The aim is a mean nearest-neighbour distance of 2.5214 Å for MgZnSe2 (P3m1), within 0.0006 Å, and the strain along [0001] under uniaxial stress needed for it is determined by calculation (SevenNet-l3i5, SevenNet). Calculations can be carried out only at the following settings: 0, +0.75, +1.5 and +2.25 %.

A first run was made at 0 %, giving 2.5175 Å.

With the value so far being too low, the search is moved towards +0.75 %, because stretching a crystal usually moves its atoms apart. This run gives 2.5211 Å. This agrees with the target of 2.5214 Å within the tolerance. The search is therefore completed, after two runs.